For Ca3H2I4 (I4/mmm), the aim is a band gap of 1.885 eV, within 0.040 eV. The question is what pressure gets there, and PBEsol calculations in FLEUR MaX-R8.1 answer it. The atoms sit where a prior relaxation with r2SCAN placed them. Not every setting is open to calculation. Runs can be carried out at 0, 1.5, 3 and 6 GPa only.

The first run, at 0 GPa, gives 2.392 eV. With the first run at a limit of the range and its value too high, the remaining candidates all lie on one side. Trying 3 GPa next gives 1.874 eV. This lands close enough to the target of 1.885 eV, and the search stops there.